This section looks for the pressure that brings the mean nearest-neighbour distance of ScNi (CsCl type) to 2.678 Å within 0.004 Å. Each run is a PBEsol calculation in VASP 6.6.1. You can pick from 0, 4, 8 and 12 GPa, and no other settings are possible for the runs.

We start at 12 GPa and get 2.631 Å.

We know that pressure usually brings the atoms closer together. With the current value too low, that points towards 4 GPa, and the run there gives 2.678 Å. This is within the tolerance of the target, so the search stops here.